The task is to find the thickness of a hydrogen-capped film with (110) faces at which the ionisation energy of SnC (zinc blende) reaches 5.03 eV, within 0.03 eV. Calculations with HSE06@PBE in GPAW 26.7.0 answer this. Atomic positions and cells were relaxed beforehand with PBEsol. Calculations are available only at 3.6, 5.3, 7.1 and 8.9 Å.

The search starts at 3.6 Å. The result is 5.49 eV.

The first run used an extreme setting. Its value was too high. Only settings on one side remain. The next run uses 7.1 Å. It gives 5.03 eV. This value is close enough to the target. The search is complete.